We searched for the biaxial strain in the (001) plane that gave SnPbTeS (Pmm2) a mean nearest-neighbour distance of 2.99 Å, within 0.01 Å. The calculations used MACE-MPA-0 in MACE 0.3.16. The available settings were -3, -1.5, 0, +1.5 and +3 %. No others could be used.

The first run was at +1.5 %. It gave 2.97 Å.

The current value was too low. The next step followed from the fact that stretching a crystal usually moves its atoms apart. We chose +3 %. It gave 2.99 Å. That met the tolerance. The search was over after two runs.